Biaxial strain in the (10-10) plane as a means of setting the strain normal to the plane of SiC (wurtzite)

The question taken up next concerns SiC (wurtzite): which biaxial strain in the (10-10) plane gives it a strain normal to the plane of -0.23 %, to within 0.05 %? It is settled by calculations with PBEsol+D3(BJ) in GPAW. Calculations are available at -1.5, -0.75, +0.75 and +1.5 % and at no other settings.

A first calculation is made at +1.5 % and returns -0.51 %. So far the result is too low. It is known that a crystal that is stretched in a plane usually gets thinner across it, and this points the search toward -0.75 %. The value there is 0.27 %. According to a straight line through the two most recent results, the target lies at about +0.69 %. Since the nearest setting available is +0.75 %, the next run is made there and gives -0.26 %. With this result inside the tolerance, the search stops here, having taken three runs.